We searched for the pressure that brought the lattice parameter b of H2C4SN (P2_1/c) to 15.700 Å, within 0.010 Å, using r2SCAN+rVV10 calculations performed with VASP. The grid of settings comprised 0, 2, 4 and 6 GPa only.

At 0 GPa, the initial calculation yielded 15.881 Å.

The run so far had given a value that was too high. The next setting, 2 GPa, was taken on the side indicated because pressure usually shortens the lattice parameters. It yielded 15.789 Å.

A linear estimate from the last two runs placed the target near 3.9 GPa, so the next run was made at 4 GPa, the closest available setting. It gave 15.704 Å.

The value was within the tolerance, and the search was complete after three runs.